# Screening films with (010) faces that contain chlorine for a target surface energy

The target is a surface energy of 0.27 J/m², within 0.01 J/m². There are 8 films with (010) faces that contain chlorine to choose from. Each is calculated in turn with PBEsol in Quantum ESPRESSO 7.5. Earlier calculations give the mean nearest-neighbour distance of each candidate. The table lists these values.

| candidate | crystal structure | film | mean nearest-neighbour distance (Å) |
|---|---|---|---|
| Na2MnCl4(010) | Pbam | 17.6 Å | 2.5551 |
| BaCSNCl(010) | P2_1/m | 4.6 Å | 1.9389 |
| Li2AgCl3(010) | Immm | 5.2 Å | 2.4938 |
| Zn2NCl(010) | Pna2_1 | 7.3 Å | 1.9541 |
| KClO3(010) | P2_1/m | 11.2 Å | 1.7409 |
| PbCl2(010) | Pnma | 9.0 Å | 2.7583 |
| K3Na2Cl5(010) | Immm | 12.1 Å | 2.9275 |
| ZnCl2(010) | Pna2_1 | 15.6 Å | 2.2317 |

We choose candidates using a trend in earlier results for films with (010) faces that contain chlorine. In these, the surface energy is mostly lower when the mean nearest-neighbour distance is larger.

The first candidate is Li2AgCl3(010). Its surface energy comes out at 0.16 J/m².

The value falls short of the target. ZnCl2(010), whose mean nearest-neighbour distance is smaller at 2.2317 Å, is calculated next. It gives 0.27 J/m².

This matches the target of 0.27 J/m². The search stops with this crystal.